# Searching crystals that contain silicon for a chosen density

In this example we search 13 crystals that contain silicon for one with a density of 5.552 g/cm³, within 0.200 g/cm³. Each candidate's density is calculated in turn with r2SCAN in VASP 6.6.1.

Before we start, here is the mean atomic mass of each candidate, which is known in advance.

| candidate | structure | mean atomic mass (u) |
|---|---|---|
| Si2Ge3SnPbC | Pmm2 | 76 |
| Zr2TaNbSi4 | P2/m | 71 |
| Sr2MgSi2O7 | P-42_1m | 31 |
| NiPtSiGe | P2_1/m | 89 |
| HfSiSe4 | I4_1/amd | 87 |
| Si3Ge3N8 | Pm | 30 |
| Ni2PtIrSi4 | Pm | 77 |
| Si4Ge4PbC | R3m | 62 |
| Si5Ge3 | Pmm2 | 45 |
| SiO2 | Pbcn | 20 |
| Au2HgSiTe4 | I-42m | 142 |
| Zr3NbSi4 | Pmmm | 60 |
| ScSiO | R-3m | 30 |

For crystals that contain silicon, earlier results suggest that the density is mostly higher where the mean atomic mass is higher. This is our guide in choosing the next candidate.

1. First, SiO2: the calculation gives 4.342 g/cm³.
2. That falls short of the target, so we choose a candidate with a higher mean atomic mass, namely Si5Ge3 at 45 u. The calculation gives 3.529 g/cm³.
3. The result for Si5Ge3 has moved away from the target, against the rule of thumb, so mean atomic mass is not all that counts. We carry on with the search. We are below the target, so we go to Si2Ge3SnPbC, whose mean atomic mass is higher at 76 u. This gives 5.674 g/cm³.

The result is near enough to 5.552 g/cm³, and this crystal is the one we wanted.